Finding the strain along [1-100] under uniaxial stress that gives CrMoN2 (P3m1) a chosen volume per atom

For CrMoN2 (P3m1), we look for the strain along [1-100] under uniaxial stress at which the volume per atom comes to 9.170 Å³, within 0.008 Å³. Each run is a calculation with PBE in VASP 6.6.1. Calculations are available only at the following settings: -3, -2, -1 and 0 %.

Our starting point is 0 %, which gives 9.221 Å³. The value so far is too high. Since stretching a crystal usually gives it more volume, the next setting should lie on the side this indicates, so we try -2 %. It gives 9.121 Å³. A linear estimate from the last two runs puts the target at about -1.0 %. The nearest setting we can use is -1 %, and it gives 9.172 Å³. The search therefore ends after three runs, since the result is within the tolerance.